## The volume per atom of CuInS2 (P-4m2) as a function of strain along [100] under uniaxial stress

At which strain along [100] under uniaxial stress does CuInS2 (P-4m2) reach a volume per atom of 21.835 Å³, within 0.020 Å³? We answer this with PBE calculations in CP2K. Any run has to use one of -2, -1, 0, +1 and +2 %.

First, at 0 %: 21.985 Å³. So far the result is too high. Given that stretching a crystal usually gives it more volume, -1 % is the natural next step, and it gives 21.912 Å³.

Drawing a straight line through the last two points puts the target near -2.1 %. We run the closest available setting, -2 %, and get 21.824 Å³. This lies within the tolerance of the target, so the search ends after three runs.